For Ni2Ge (P6_3/mmc) I wanted the biaxial strain in the (0001) plane at which the strain normal to the plane reaches -1.22 %, within 0.10 %. I searched for it with PET-MAD-S 1.6 calculations in UPET. The settings are limited to -2, -1, +1 and +2 %, so any run has to use one of them.

At -2 %, the first run gave 1.72 %. The current value is too high. A crystal that is stretched in a plane usually gets thinner across it, so I chose -1 % as the next setting. It gave 0.77 %.

A straight line through the last two runs reaches the target at about +1.1 %. The nearest setting available is +1 %, and it gave -0.63 %. Drawing a straight line through the last two results, I expected the target near +1.8 %. The closest setting I could use was +2 %, which gave -1.15 %. Since this lies within the tolerance, no further runs were needed. The search took four runs in total.